We search 9 crystals of 5 elements for one with a bulk modulus of 77.0 GPa, within 5.0 GPa, computing candidates one by one with MACE-MPA-0+D3(BJ) in MACE.

Known values of the formation energy, taken from earlier calculations, are given for all candidates in the table.

| candidate | structure | formation energy (eV/atom) |
|---|---|---|
| MgTiCdSnO6 | R3 | -2.38 |
| Zn2Cd2GeSnO8 | Pmm2 | -1.58 |
| Ba2SrSi6N2O12 | P3 | -2.91 |
| Al6In2Te2Se3S3 | P3m1 | -0.54 |
| AlGa2In5Te3Se5 | Pm | -0.42 |
| Sc3Al2Ga2InO12 | R3 | -2.93 |
| Zn3In3As2PTe3 | Cm | -0.29 |
| Rb2CdSeSO6 | R-3m | -1.62 |
| Al3Ga3SbAs3P2 | P31m | -0.37 |

For crystals of 5 elements, earlier results mostly pair a higher formation energy with a lower bulk modulus. Candidates are picked with this in mind.

The first candidate is Zn2Cd2GeSnO8, with a bulk modulus of 140.1 GPa. With the result too high, we turn to Al3Ga3SbAs3P2, which has a higher formation energy (-0.37 eV/atom). Result: 81.6 GPa. The search is therefore over: this crystal meets 77.0 GPa.